### Screening crystals of space group C2 by minimum direct gap: a guide for beginners

Here we search among 11 crystals of space group C2 for a crystal with a minimum direct gap of 0.500 eV, give or take 0.100 eV. Each candidate is calculated separately with PBE+D3 in CP2K.

Before we start, it helps to look at what earlier calculations tell us. The following table gives the volume per atom for each candidate.

| candidate | volume per atom (Å³) |
|---|---|
| Si3SnO8 | 14.762 |
| SiGeAs2Cl2 | 30.507 |
| MgCdAs2O7 | 13.290 |
| Sb4S3O3 | 22.523 |
| P4S3O3 | 19.334 |
| Hg3TeS2 | 26.790 |
| As4S3O3 | 21.169 |
| Hg3SeS2 | 24.834 |
| Cd3SeS2 | 23.354 |
| Si3GeO8 | 13.979 |
| SiSe2 | 30.981 |

Earlier work on crystals of space group C2 shows a trend that helps here, since a larger volume per atom tends to come with a smaller minimum direct gap. Following this trend, we can pick the next candidate more sensibly.

We begin with P4S3O3, whose minimum direct gap comes out as 2.390 eV. This is too high, so we next try a crystal with a larger volume per atom: Hg3TeS2, whose volume per atom is 26.790 Å³. It gives 0.528 eV. This crystal therefore meets the target of 0.500 eV within the tolerance, and the search stops after two runs.